# Finding the biaxial strain in the (0001) plane that gives WC (WC type) the wanted basal-plane product of resistivity and mean free path

At what biaxial strain in the (0001) plane does the basal-plane product of resistivity and mean free path of WC (WC type) come to 22.31 ×10⁻¹⁶ Ω m² (within 0.20 ×10⁻¹⁶ Ω m²)? To find out, we ran PBEsol calculations in GPAW 26.7.0. Runs can only be done at the following settings: 0, +1, +2 and +3 %.

The first result, at +3 %, is 20.04 ×10⁻¹⁶ Ω m².

With the first run at one end of the range and its value too low, the remaining choices all lie on one side. Running +1 % gives 22.17 ×10⁻¹⁶ Ω m².

With that, the result is inside the tolerance and no further runs are needed.